To find a crystal with a longitudinal speed of sound of 6.78 km/s, within 0.10 km/s, among 14 crystals that contain germanium, we calculate the longitudinal speed of sound of the candidates one by one, with SevenNet-0 in SevenNet.

Each candidate's mean atomic mass is known in advance. Here they are.

```
candidate     structure  mean atomic mass (u)
NbW4MoSi8Ge4       Amm2                  80.0
Ni3PdGe4             Pm                  71.6
TiCu4GeSe6           Cm                  70.7
Mg2SiGeAs4          I-4                  56.1
ZrSi2GeN4O2          P1                  30.8
Na8GeSnO6            P1                  29.5
CoGe2          fluorite                  68.1
SiGeSn2O8            P2                  38.8
Ge9Pb               R3m                  86.1
Si2GeSnO8          C2/m                  31.3
YTaSiGeO8         I-4m2                  41.5
MgSiGeSnN4           P1                  37.5
GeCO4                P2                  24.8
SiGeSn2N4          Pma2                  49.3
```

For crystals that contain germanium, earlier results suggest that where the mean atomic mass is higher, the longitudinal speed of sound is mostly lower. That points us toward the next candidate.

The first candidate is CoGe2, and its longitudinal speed of sound comes out as 4.28 km/s.

That is too low, so we turn to a crystal with a lower mean atomic mass: Si2GeSnO8, whose mean atomic mass is 31.3 u. It gives 8.74 km/s.

If we draw a straight line through the last two results, the target falls at a mean atomic mass of roughly 47.5 u. The closest candidate left is SiGeSn2N4, at 49.3 u, which yields 5.01 km/s.

The straight line through the two most recent results meets the target at a mean atomic mass near 40.8 u. So YTaSiGeO8 is next, at 41.5 u, and it gives 6.84 km/s.

This crystal satisfies the requirement, and we can stop after four runs.